The goal is a density of 4.49 g/cm³ for Mg3ZnO4 (R-3m), within 0.01 g/cm³, by adjusting the biaxial strain in the (10-10) plane. The runs below were done with PBEsol in Quantum ESPRESSO 7.5. The set of settings is fixed at -2.25, -1.5, -0.75 and 0 %, and runs outside that set are not possible.

At 0 % the result is 4.44 g/cm³.

So far the result is too low, and because stretching a crystal usually lowers its density, the search moves to −1.5 %. That run gives 4.54 g/cm³.

The linear estimate from the last two runs is about −0.75 %. The nearest setting I can use is −0.75 %, and it gives 4.49 g/cm³.

That counts as a match for the target, and the search is finished after three runs.

Here are all the runs described above, in the order they were made:

```
strain (%),density (g/cm³)
0,4.44
-1.5,4.54
-0.75,4.49
```